Among 9 crystals of space group Imm2, the workflow searches for one with a minimum direct gap of 1.715 eV within 0.050 eV. The minimum direct gap is obtained from PBEsol calculations in Quantum ESPRESSO, one candidate at a time.

The table below lists the mean nearest-neighbour distance of each candidate, taken from earlier calculations.

<table>
<tr><th>candidate</th><th>mean nearest-neighbour distance (Å)</th></tr>
<tr><td>ZnCd4Se2S3</td><td>2.47</td></tr>
<tr><td>Sc3AlInN5</td><td>2.16</td></tr>
<tr><td>AlInBAs3</td><td>2.34</td></tr>
<tr><td>Al4GaP4N</td><td>2.19</td></tr>
<tr><td>Ga2In3As2P3</td><td>2.47</td></tr>
<tr><td>Ga3In2As3P2</td><td>2.45</td></tr>
<tr><td>Sn2Pb4Sb2O13</td><td>2.08</td></tr>
<tr><td>YScGaN3</td><td>2.19</td></tr>
<tr><td>BaSrPb2O6</td><td>2.25</td></tr>
</table>

Previous results for crystals of space group Imm2 point to a common trend, in which candidates with a larger mean nearest-neighbour distance mostly have a smaller minimum direct gap. This trend is used to pick the next candidate. The search begins with Al4GaP4N, which gives 0.552 eV. To bring the value up, the next candidate should have a smaller mean nearest-neighbour distance. The choice is Sn2Pb4Sb2O13, at 2.08 Å, which gives 1.724 eV. This value matches 1.715 eV within the tolerance, so this crystal is the one that was looked for.